Crystals of space group R3 that contain oxygen screened by elastic constant C33

The aim was to find which of 9 crystals of space group R3 that contain oxygen had an elastic constant C33 of 466.1 GPa, within 5.0 GPa. The elastic constant C33 was calculated for one candidate at a time with r2SCAN in the unnamed plane-wave code. The mean nearest-neighbour distance of each candidate was known from earlier calculations and is listed below.

| candidate | mean nearest-neighbour distance (Å) |
|---|---|
| Y2AlGaO6 | 1.9657 |
| Sc2AlGaO6 | 1.9344 |
| YAlGaInO6 | 1.9652 |
| MgSc2HfO6 | 2.0476 |
| MgHf2ZnO6 | 2.0326 |
| MgZnGe2O6 | 1.8948 |
| Al3GaO6 | 1.8670 |
| TaNbAg2O6 | 2.0111 |
| Zn2SiSnO6 | 1.8695 |

For crystals of space group R3 that contain oxygen, earlier results indicated that the elastic constant C33 is mostly lower where the mean nearest-neighbour distance is larger. This was used to pick candidates.

The first calculation, for YAlGaInO6, gave an elastic constant C33 of 213.2 GPa. To raise the value, a smaller mean nearest-neighbour distance was needed. Al3GaO6, with a mean nearest-neighbour distance of 1.8670 Å, came next and gave 465.7 GPa. This crystal met the target of 466.1 GPa and was therefore the one sought.